Finding the pressure that gives RbZr2InO6 (I-42m) a chosen maximum zone-centre phonon frequency without LO shift

Let me now determine at which pressure the maximum zone-centre phonon frequency without LO shift of RbZr2InO6 (I-42m) equals 760.4 cm⁻¹ to within 2.0 cm⁻¹. I calculate it with revPBE, running SIESTA. Runs are possible at 0, 2, 4 and 6 GPa, and at no other settings.

At 2 GPa I obtain 750.5 cm⁻¹.

Too low, then. I do not yet know which way to move, so I try 4 GPa, which gives 761.3 cm⁻¹. That is within the tolerance, so I stop here.